This search targets a density of 3.153 g/cm³ (within 0.030 g/cm³) for Li2AsCl (P-6m2), varying the pressure. All runs use PBEsol in the unnamed code. Runs can be performed at 0, 2, 4, 6 and 8 GPa, but not at any intermediate setting.

Starting at 0 GPa, we obtain 2.828 g/cm³.

Given that pressure raises the density, we step from a result that is too low to 4 GPa. There we find 3.148 g/cm³. That result meets the target of 3.153 g/cm³ within the tolerance, and we stop after two runs.